For Li2HfO3 (C2/m), where does the mean nearest-neighbour distance hit 1.9815 Å, to within 0.0050 Å, as we vary the thickness of a film with (100) faces? We find out with LDA in VASP. What we have to work with is a fixed set of settings, namely 4.7, 9.3, 14 and 18.7 Å.

Our opening run at 18.7 Å yields 1.9657 Å.

An extreme setting was tried first, and its value is too low. The search therefore moves to the remaining side, starting with 9.3 Å, which yields 1.9850 Å.

That is within the tolerance of the target, so the search stops here.